A search over the biaxial strain in the (11-20) plane for a given density of NaTaN2 (R-3m)

The exercise asked at which biaxial strain in the (11-20) plane the density of NaTaN2 (R-3m) reached 8.213 g/cm³, within 0.020 g/cm³. Calculations with r2SCAN in VASP were used to answer it. The available settings were -2.4, -1.6, -0.8 and 0 %, and no calculations were made between or beyond them.

At 0 %, the first calculation gave 8.098 g/cm³. The result so far was too low. Since stretching a crystal usually lowers its density, the next run used -1.6 %, which gave 8.322 g/cm³. A straight line through the last two runs reached the target at about -0.82 %. The nearest available setting was -0.8 %, which gave 8.209 g/cm³. This fell within the tolerance, so the search was complete after three runs.